Search among crystals of space group C222 that contain oxygen for a given formation energy

Of 17 crystals of space group C222 that contain oxygen, one is sought whose formation energy comes to -0.883 eV/atom, within 0.070 eV/atom. Each candidate is calculated in turn with SevenNet-l3i5 in SevenNet. From earlier calculations, the candidates have the following values of mean nearest-neighbour distance:

| candidate | mean nearest-neighbour distance (Å) |
|---|---|
| TiSi3O8 | 1.8032 |
| ZrHfSi2O8 | 1.8462 |
| ZrHfGe2O8 | 1.9540 |
| HfTi2O6 | 1.8373 |
| ZrTi3O8 | 1.9581 |
| HfTi3O8 | 1.9568 |
| Y2TaNbO8 | 2.0309 |
| LaScTa2O8 | 2.0283 |
| SnC2O6 | 1.4471 |
| TiSi2O6 | 1.6501 |
| ZrHfTi2O8 | 2.0003 |
| Hf2TiO6 | 1.8794 |
| Zr2TiO6 | 1.8931 |
| HfSi2GeO8 | 1.8342 |
| Ge2SnO6 | 1.7700 |
| ZrHfNb2O8 | 2.0639 |
| ZrSi2O6 | 1.6674 |

For crystals of space group C222 that contain oxygen, earlier results link a larger mean nearest-neighbour distance to a lower formation energy in most cases. The choice of the next candidate follows this trend.

The calculation for ZrTi3O8 comes first and yields -3.101 eV/atom. The value is too low. With a smaller mean nearest-neighbour distance of 1.4471 Å, SnC2O6 is next and gives -0.855 eV/atom. This is the crystal that was looked for, and the search stops here.